The pressure is varied until the volume per atom of BPO4 (I-4), calculated with rVV10 in VASP, lies within 0.090 Å³ of 8.797 Å³. Calculations are available only at 0, 4, 8 and 16 GPa.

The search starts at 0 GPa, which gives 10.635 Å³. 4 GPa comes next and gives 10.008 Å³. It was chosen because the value so far is too high and pressure lowers the volume per atom. By a straight line through the last two points the target lies at about 11.7 GPa. The run at 8 GPa, nearest to it, gives 9.508 Å³. A straight line through the last two runs reaches the target at about 13.7 GPa. The nearest available setting, 16 GPa, gives 8.772 Å³. This is within the tolerance, so the search ends after four runs.